The task is to find the share of As replaced by P at which the density of AlAsO4 (P3_121) reaches 2.436 g/cm³, within 0.030 g/cm³. This is answered by calculations with PBE in VASP 6.6.1. Only the settings 0, 33.3, 66.7 and 100 % are available for the runs.

A first run is made at 0 %. It gives 3.149 g/cm³. The first run, at the extreme setting, gave a value that was too high, which leaves only one direction open. The run at 33.3 % comes next and yields 2.926 g/cm³. The result moved toward the target without reaching it, so 100 %, further on, is tried next. The result is 2.452 g/cm³. The result agrees with the target of 2.436 g/cm³ within the tolerance, so the search is complete after three runs.

The table below summarises every run described so far, arranged in the order of execution.

```json
[
  {"share replaced (%)": 0, "density (g/cm³)": 3.149},
  {"share replaced (%)": 33.3, "density (g/cm³)": 2.926},
  {"share replaced (%)": 100, "density (g/cm³)": 2.452}
]
```